Determination of the share of N replaced by C at which HfN (rock salt) reaches a specified volume per atom

The aim is to determine the share of N replaced by C for which HfN (rock salt) attains a volume per atom of 12.452 Å³, within a tolerance of 0.050 Å³. The calculations are carried out in SevenNet 0.13.0 with SevenNet-0. Calculations are available only at the following settings: 0, 25, 50, 75 and 100 %.

The initial setting is 0 %, and the corresponding result is 11.676 Å³.

At the extreme setting used first, the value was too low. This leaves only the settings on one side to be tried. The run at 25 % gives 11.882 Å³.

The straight line defined by the last two runs meets the target at approximately 94 %. The next run is therefore made at 100 %, the nearest available setting, giving 12.571 Å³.

Since the target falls between the values obtained at 25 % and 100 %, an intermediate setting, 75 %, is tried next. The result is 12.337 Å³.

Between the neighbouring settings 75 % and 100 % the result passes the target of 12.452 Å³, but neither setting comes within the tolerance. The setting 75 % gives the closest value, 12.337 Å³. Interpolating linearly, the target would be reached at roughly 87 %.